## Searching crystals of space group P3m1 for a target volume per atom

Which of 13 crystals of space group P3m1 has a volume per atom of 15.30 Å³, within 0.60 Å³? We calculate the volume per atom for one candidate at a time, with MACE-MPA-0 in MACE 0.3.16.

For all candidates the mean atomic mass is known in advance. Here it is:

```
candidate    mean atomic mass (u)
Al2GaCo2                     48.3
Si7Ge9                       53.1
ZrCrCN                       42.3
ZnGeO2                       42.5
AlIn5PN5                     58.5
In3CoCu                      93.4
V2Ni6Si3Ge                   50.9
Ge7C                         65.1
AlGa3Sb4                     90.4
MgGeN2                       31.2
AgSbTeSe                    109.1
Sc2Al5BN8                    21.7
Al5Ga5As2C6                  39.2
```

Earlier results for crystals of space group P3m1 show that those with a higher mean atomic mass mostly have a larger volume per atom. We use this to guide the choice. Candidate one is MgGeN2. The calculation gives 12.50 Å³. The result lies below the target. The next candidate needs a higher mean atomic mass. We take ZnGeO2 (42.5 u) and get 14.89 Å³. This is within the tolerance of the target, and the search stops after two runs.